The task is to find which of 13 crystals of space group P3m1 that contain selenium has an elastic constant C11 of 77.2 GPa, within 2.0 GPa. The elastic constant C11 is calculated for one candidate at a time, with PET-OMat-S in UPET 0.3.1. We begin from the volumes per atom obtained in earlier calculations, shown for each candidate in the table that follows.

```
candidate    volume per atom (Å³)
YAuSe2                       28.0
Cu8Se3S5                     18.7
Zn5HgTe4Se2                  28.7
Cd4Te2SeS                    32.0
Cd4Hg2Se5S                   29.6
CsNaNbSe2                    29.5
MnNiTeSe                     18.8
Zn5HgTeSe5                   25.8
Mg3Zn3SeS5                   22.2
MgZnSe2                      25.3
Mg5HgTeSe5                   28.8
NaAsTeSe                     34.7
Mg8Te3SeS4                   27.4
```

Within crystals of space group P3m1 that contain selenium, those with a larger volume per atom have in earlier results mostly shown a lower elastic constant C11, so the volume per atom serves as a guide when choosing among the candidates.

CsNaNbSe2 is calculated first, and its elastic constant C11 is 42.3 GPa. The value is too low. A smaller volume per atom should help, so we take Mg3Zn3SeS5, whose volume per atom is 22.2 Å³, and obtain 93.2 GPa. A straight line through the last two results puts the target at a volume per atom of about 24.5 Å³. Of the candidates left, MgZnSe2 comes nearest with 25.3 Å³, and it gives 76.2 GPa. This is the crystal we were looking for, so the search ends here after three runs.